Locating a target density within crystals of space group Pm

The search concerns which of 13 crystals of space group Pm has a density of 6.18 g/cm³ to within 0.20 g/cm³. Candidates are evaluated one by one using r2SCAN in VASP. The following table gives the mean atomic mass of each candidate, which is known in advance.

| candidate | mean atomic mass (u) |
|---|---|
| Sr2CaMgC4O12 | 24.0 |
| Hf2V2Si3Ge | 77.0 |
| Cd3Hg3Te4S2 | 126.1 |
| ZrTiMo2Si4 | 55.4 |
| Zn3Ag3Sn2 | 94.6 |
| HfGe2N4 | 54.3 |
| Al2InP2N | 40.8 |
| K2GeSnCl6 | 48.2 |
| Al2Ga5In3Sb10 | 98.2 |
| Hf5Pt3Si8 | 106.4 |
| Ti3PtSi4 | 56.4 |
| Zr3Ta5Si8 | 87.7 |
| Al2Ga3In5Sb10 | 102.7 |

In previous results for crystals of space group Pm, the mean atomic mass and the density tend to rise together, so a higher mean atomic mass is taken to indicate a higher density when candidates are selected. Zn3Ag3Sn2 is calculated first and gives 8.32 g/cm³. As the result is too high, Hf2V2Si3Ge is calculated next, its mean atomic mass of 77.0 u being lower. It yields 8.31 g/cm³. The result lies above the target, and the next candidate is therefore K2GeSnCl6, whose mean atomic mass is lower at 48.2 u. A value of 2.66 g/cm³ is obtained. The target is estimated at a mean atomic mass of about 66.1 u by a straight line through the last two points, and Ti3PtSi4, with 56.4 u, is the closest remaining choice. It gives 6.34 g/cm³. This result is within the tolerance, so this crystal was identified as the one sought.